## Searching among crystals of four elements for a crystal with a chosen volume per atom

Which of 12 crystals of four elements has a volume per atom of 11.28 Å³, to within 0.70 Å³? The volume per atom is calculated for one candidate after another with PET-OMAD-S in UPET 0.3.1. For all candidates the mean atomic mass is known in advance, as the table shows.

<table>
<tr><th>candidate</th><th>mean atomic mass (u)</th></tr>
<tr><td>Au4SiPbP4 (Amm2)</td><td>114.71</td></tr>
<tr><td>Cd5Te2Se2S (R3m)</td><td>100.73</td></tr>
<tr><td>Mg7HgTe2Se6 (Amm2)</td><td>68.73</td></tr>
<tr><td>HfTa2V2C5 (Immm)</td><td>70.23</td></tr>
<tr><td>YSc2AlN4 (P2/m)</td><td>32.73</td></tr>
<tr><td>BaSn2PbO6 (P4/mmm)</td><td>67.79</td></tr>
<tr><td>LuAlGa2O6 (Cm)</td><td>43.74</td></tr>
<tr><td>LuScAl2O6 (Pmma)</td><td>36.99</td></tr>
<tr><td>BaSrTi2O6 (Amm2)</td><td>41.67</td></tr>
<tr><td>InGeBiSe4 (I-4m2)</td><td>101.76</td></tr>
<tr><td>Ga3InAsN3 (P3m1)</td><td>55.12</td></tr>
<tr><td>BaMo2PbO8 (I-4)</td><td>55.37</td></tr>
</table>

Among crystals of four elements, a higher mean atomic mass has mostly gone with a larger volume per atom in earlier results, and the choice here follows this.

A first calculation on Ga3InAsN3 yields 14.88 Å³.

Since the result is above the target, LuAlGa2O6 is chosen next for its lower mean atomic mass of 43.74 u. Its result is 11.41 Å³.

That matches 11.28 Å³ closely enough, so the search stops after two runs.